Mean nearest-neighbour distance of ZrSnSe2S2 (single layer) as a function of biaxial strain in its plane

We look for the biaxial strain in its plane that brings the mean nearest-neighbour distance of ZrSnSe2S2 (single layer) to 2.585 Å (tolerance 0.001 Å), calculating with PBEsol in VASP 6.6.1. Only the settings -1, -0.5, 0, +0.5 and +1 % are available for runs.

A first run at -0.5 % yields 2.579 Å.

So far the result is too low. It is known that stretching a crystal usually moves its atoms apart, so +0.5 % is the next setting to try. It gives 2.585 Å.

That is close enough to the target of 2.585 Å, and no further runs are needed.